### The density of CaAl2Si2 (P-3m1) as a function of biaxial strain in the (0001) plane

The goal is a density of 2.424 g/cm³ for CaAl2Si2 (P-3m1), within 0.005 g/cm³. We vary the biaxial strain in the (0001) plane and calculate with PBEsol+D3 in GPAW. Calculations are available only at 0, +1, +2 and +3 %.

At 0 %, the result is 2.455 g/cm³. The current result is too high. It is known that stretching a crystal usually lowers its density. The search therefore moves to +2 %, which gives 2.391 g/cm³. A straight line through the last two runs reaches the target at about +1.0 %. The nearest available setting is +1 %. It gives 2.422 g/cm³. With 2.422 g/cm³ at +1 %, the target of 2.424 g/cm³ is met after three runs.